**The formation energy of crystals that contain bismuth: locating a crystal with a wanted value**

Here it is shown how one of 15 crystals that contain bismuth can be found with a formation energy within 0.07 eV/atom of -0.74 eV/atom. Each calculation is made with MACE-MPA-0 in MACE and covers a single candidate. The volume per atom of each candidate is known from earlier calculations and is listed in the following table.

| candidate | volume per atom (Å³) |
|---|---|
| CuGeBiSe (R3m) | 26.7 |
| CaBi2O6 (Pmn2_1) | 15.1 |
| LaAuBiSb (Pmm2) | 27.6 |
| MgBi2O5 (Cmcm) | 16.2 |
| SrBi2O6 (P-31m) | 16.8 |
| NaBiS2 (R-3m) | 24.5 |
| Ga2InBiO6 (P-3m1) | 12.9 |
| AuPdBi4Sb4 (C222) | 28.2 |
| ZnInNiBi (P3m1) | 20.9 |
| Sc2AlBi3 (P-6m2) | 27.9 |
| GeBi2Te2S2 (Imm2) | 30.5 |
| ScBi3O6 (P-3m1) | 16.7 |
| Ca2Pb2BiSbS (I4mm) | 33.1 |
| KZr2BiO6 (Fm-3m) | 14.6 |
| Ca8Bi3PO2 (Amm2) | 26.3 |

Earlier results for crystals that contain bismuth show that those with a larger volume per atom mostly have a higher formation energy. This is used to guide the choice of the next candidate.

1. To begin with, the formation energy of Sc2AlBi3 is calculated. It is -0.30 eV/atom.
2. This result is too high, so a crystal with a smaller volume per atom is chosen next: NaBiS2, whose volume per atom is 24.5 Å³. It gives -0.77 eV/atom.

The crystal that was sought has thus been found.